Calculations with PET-OMat-S+D3(BJ) in UPET 0.3.1 were used to determine the pressure for which TiPdGe (half-Heusler) reaches a density of 7.616 g/cm³, within 0.040 g/cm³. Calculations are available only at 0, 5, 10 and 20 GPa, so the answer is limited to these settings.

At 20 GPa, the starting point, the result is 8.212 g/cm³. So far the result is too high. Because pressure raises the density, the search continued with 10 GPa and obtained 7.820 g/cm³. From a straight line through the two latest points, the target should lie at about 4.8 GPa. The closest setting, 5 GPa, gives 7.605 g/cm³. With this the target of 7.616 g/cm³ is met within the tolerance, and the search is complete.